The question addressed here is which of 10 crystals that contain tin has a longitudinal speed of sound of 3.682 km/s, within 0.070 km/s. The longitudinal speed of sound is calculated for one candidate at a time with rev-vdW-DF2 in VASP.

For each candidate the volume per atom is known from prior calculations, as set out below.

```
candidate  structure  volume per atom (Å³)
SnS             Pnma                 24.65
SnS        rock salt                 24.53
GeSnTeS          R3m                 26.32
Mg2CdSnO4         Pm                 12.93
SnSe       rock salt                 27.35
Sn2TeSe       P4/mmm                 29.95
FeRu2Sn      Heusler                 14.79
Sn3Te2Se       P-3m1                 30.57
SnS        NiAs type                 24.87
CoRu2Sn      Heusler                 14.50
```

For crystals that contain tin, the longitudinal speed of sound has been found in most cases to decrease as the volume per atom increases, which informs the selection of the next candidate. Starting with FeRu2Sn, the calculated longitudinal speed of sound amounts to 5.624 km/s. Since the value exceeds the target, the search turns to a crystal with a larger volume per atom, namely Sn3Te2Se (30.57 Å³). The result is 3.648 km/s. Accordingly, this is the crystal sought, and no further candidates need to be examined.